The question was which of 12 crystals that contain arsenic has a minimum direct gap of 0.592 eV, within 0.050 eV. I calculated the minimum direct gap one candidate at a time with rSCAN in GPAW. All structures had been relaxed beforehand with PBE.

Below is the mean atomic mass of each candidate, which was known beforehand.

```
candidate              mean atomic mass (u)
GaAuAsCl (I2_12_12_1)                    94
Al2Ga2AsP3 (Fmm2)                        45
Na2Ca2SbAs (P4mm)                        54
GaAs (zinc blende)                       72
Al3InAs2P2 (Fmm2)                        51
GaAgAsCl (I2_12_12_1)                    72
GaCuAsCl (I2_12_12_1)                    61
AlGa2As3 (Imm2)                          65
LiAlAs2O7 (C2)                           27
Al3SbAs2 (Imm2)                          59
Ga3AlAs4 (P3m1)                          67
Al4As3P (Amm2)                           45
```

For crystals that contain arsenic, previous results suggest that the mean atomic mass and the minimum direct gap mostly move in opposite directions. Candidates with a higher mean atomic mass should therefore have a smaller minimum direct gap, and I chose on that basis.

Starting with Al3SbAs2, I got a minimum direct gap of 1.437 eV. Since the result was too high, I moved to a crystal with a higher mean atomic mass, GaAs (72 u), and got 0.542 eV. That puts it within the tolerance, so I stopped the search with this crystal.